We wanted to find the pressure at which K2InAuI6 (P4/mmm) had a lattice parameter a of 5.9634 Å, give or take 0.0200 Å. For that we ran PBE in CP2K. Only the settings 0, 2, 4 and 6 GPa are admissible for the calculations.

We started at 6 GPa and got 5.6112 Å. At this point the value was too low. We knew that pressure usually shortens the lattice parameters, so we moved to 2 GPa, which gave 5.8039 Å. Going by a straight line through the two latest results, the target sat at roughly -1.3 GPa. The closest setting on offer was 0 GPa, which came out at 5.9501 Å. This was close enough to 5.9634 Å, so no further runs were needed.